The aim is to identify, among 12 crystals of three elements, a crystal whose density is 9.904 g/cm³ to within 0.200 g/cm³. Candidates are calculated one after another with PBE using SIESTA 5.4.2.

The mean atomic mass of each candidate is already known and is listed below.

| candidate | structure | mean atomic mass (u) |
|---|---|---|
| NaPN2 | I-42d | 20.49 |
| CrMoN2 | P6_3/mmc | 43.99 |
| InBSb2 | R3m | 92.29 |
| Mg3Te2Se | P-6m2 | 67.85 |
| Ni6SiS2 | I4mm | 49.37 |
| HfTiO4 | Pmn2_1 | 48.39 |
| Mg3GaN | Pm-3m | 31.33 |
| YScN2 | Pmmn | 40.47 |
| TaSiGe | I4mm | 93.89 |
| Cd5SeS4 | R3m | 76.93 |
| TaNb3P4 | Cc | 72.95 |
| Sc3AlN4 | Pm-3m | 27.23 |

In earlier results for crystals of three elements, the density was mostly higher when the mean atomic mass was higher. This tendency is used to select among the candidates. Calculated first, Mg3Te2Se has a density of 4.396 g/cm³. Too low, so the search moves to a higher mean atomic mass. InBSb2, with 92.29 u, gives 5.605 g/cm³. This result is too low. A crystal with a higher mean atomic mass is therefore next. This is TaSiGe, with a mean atomic mass of 93.89 u. It gives 9.947 g/cm³. The search therefore ends with this crystal, having required three runs in total.